## Matching a wanted minimum direct gap with one of the films that contain oxygen

Which of 9 films that contain oxygen has a minimum direct gap of 1.70 eV, within 0.10 eV? We calculate the minimum direct gap for one candidate at a time, with PBEsol in the unnamed plane-wave code.

The table below lists the mean nearest-neighbour distance of every candidate, taken from earlier calculations.

| candidate | crystal structure | film | mean nearest-neighbour distance (Å) |
|---|---|---|---|
| ThHfAg2P2O2(100) | – | 8 Å, Hf at the surface | 2.32 |
| ScInO3(11-20) | R3c | 8.1 Å | 2.04 |
| K2O(110) | antifluorite | 11.2 Å | 2.67 |
| RbSrCO3F(11-20) | P-6m2 | 7.9 Å | 1.84 |
| CdSO4(100) | Pmn2_1 | 13.0 Å | 1.61 |
| SrW2O6(010) | C2/m | 13.2 Å | 1.93 |
| GaPO4(110) | C222_1 | 9.9 Å | 1.59 |
| TaGaO4(001) | P2/c | 9.9 Å | 1.89 |
| Ag2SeO4(001) | Fddd | 6.3 Å | 1.86 |

Earlier results show a rule for films that contain oxygen: if the mean nearest-neighbour distance is larger, the minimum direct gap is mostly smaller. The choice follows this rule.

1. The first candidate is TaGaO4(001), with a minimum direct gap of 2.88 eV.
2. Since the value is too high, the next candidate has a larger mean nearest-neighbour distance: ThHfAg2P2O2(100) with 2.32 Å, giving 0.35 eV.
3. Draw a straight line through the last two results: it reaches the target at a mean nearest-neighbour distance of about 2.09 Å. Among those left, ScInO3(11-20) with 2.04 Å is nearest. Its result is 2.09 eV.

After three runs, we stop. The results and the search rule point to a mean nearest-neighbour distance between 2.04 Å and 2.32 Å for the wanted crystal. No candidate left untried has a value there. The nearest we found was 2.09 eV, for ScInO3(11-20).